Among 9 films that contain indium, we look for one with an ionisation energy of 5.462 eV, to within 0.030 eV. Candidates are calculated one after another with r2SCAN+rVV10 in the unnamed plane-wave code. The geometries come from an earlier relaxation with r2SCAN. Earlier calculations give the band gap for each candidate, as listed below.

| candidate | crystal structure | film | band gap (eV) |
|---|---|---|---|
| GaInAg2Se4(100) | I-4 | 15.0 Å | 0.65 |
| Al2GaIn2As5(11-20) | R3m | 4.1 Å | 2.03 |
| In5Sb2AsP2(11-20) | R3m | 8.7 Å | 1.16 |
| GaIn3P4(010) | Cm | 6.1 Å | 0.85 |
| CrIn2TeO8(010) | Cmmm | 3.4 Å | 0.25 |
| In3P2N(11-20) | P3m1 | 7.9 Å | 0.93 |
| AlGa2InSb4(11-20) | R3m | 8.8 Å | 0.95 |
| AlInP2(11-20) | R3m | 6.0 Å | 0.93 |
| Al2In3As5(11-20) | R3m | 8.4 Å | 1.47 |

In earlier results for films that contain indium, the band gap and the ionisation energy mostly move in opposite directions: a larger band gap, a lower ionisation energy. This trend guides the search among the candidates. In5Sb2AsP2(11-20) is calculated first and gives 5.090 eV. Since the value is below the target, we move to a smaller band gap and take GaInAg2Se4(100), whose band gap is 0.65 eV. The result is 5.902 eV. To lower the result, AlGa2InSb4(11-20) is taken next, with a larger band gap of 0.95 eV. It gives 4.881 eV. Linear estimate: band gap about 0.78 eV. Nearest remaining candidate: GaIn3P4(010), 0.85 eV. Result: 5.481 eV. The tolerance is met, and the search ends with this crystal.